## Share of Zr replaced by Al and the lattice parameter a of Zr (fcc)

The task is to find the share of Zr replaced by Al at which Zr (fcc) has a lattice parameter a of 4.4739 Å, within 0.0200 Å. The runs use PBEsol in VASP. Runs can be made only at 0, 25, 75 and 100 %. Settings in between cannot be run.

The first run is at 75 %. It gives 4.0731 Å.

The result is below the target. To find the direction, a second run is made at 25 %. Result: 4.3311 Å.

The step was in the right direction. It was too small. At 0 % the value is 4.4655 Å.

That meets the tolerance, and the search stops after three runs.